# Finding the strain along a shortest lattice vector under uniaxial stress at which Ga2TeSe (single layer) reaches a target minimum direct gap

Target: a minimum direct gap of 1.60 eV for Ga2TeSe (single layer), with a tolerance of 0.01 eV. We vary the strain along a shortest lattice vector under uniaxial stress and calculate each case with r2SCAN in GPAW. The available runs are at 0, +1.5, +3 and +4.5 % only.

The first run, at 0 %, gives 1.77 eV.

The first run used an end of the available range and gave a value above the target. Only settings on one side remain, so +1.5 % is run next. It gives 1.68 eV.

A straight line through the last two runs reaches the target at about +2.8 %. The nearest available setting is +3 %, and it gives 1.60 eV.

That is within the tolerance, so the search stops here.